Screening crystals that contain nickel for a target basal-plane product of resistivity and mean free path

There are 10 crystals that contain nickel to choose from. The aim is a basal-plane product of resistivity and mean free path of 6.3 ×10⁻¹⁶ Ω m², within 0.2 ×10⁻¹⁶ Ω m². Candidates are calculated one after the other with PBEsol in VASP 6.6.1.

We already have the Fermi velocity of each candidate from earlier calculations. The values are as follows.

```
candidate  structure  mean Fermi velocity (×10⁵ m/s)
AlNi3          P-6m2                           2.217
AlCoNiRh       I-4m2                           2.544
TaNi2         I4/mmm                           4.173
AlNiAg          I4mm                           7.308
Al2NiRu       P4/mmm                           5.357
NiCu2Ag       I4/mmm                           5.795
CoNi2Pd         P3m1                           2.425
NiCu2Pt         R-3m                           4.320
InNiAu2       P4/mmm                           5.357
CoNiPd2        P-6m2                           2.558
```

For crystals that contain nickel, earlier results link Fermi velocity and basal-plane product of resistivity and mean free path. When the Fermi velocity is higher, the basal-plane product of resistivity and mean free path is mostly larger as well. This guides the search. AlCoNiRh is the first candidate. It gives a basal-plane product of resistivity and mean free path of 8.3 ×10⁻¹⁶ Ω m². The result is too high. The search moves to a lower Fermi velocity. The next candidate is AlNi3, at 2.217 ×10⁵ m/s. It yields 6.5 ×10⁻¹⁶ Ω m². This crystal meets the target within the tolerance. No further candidates are needed.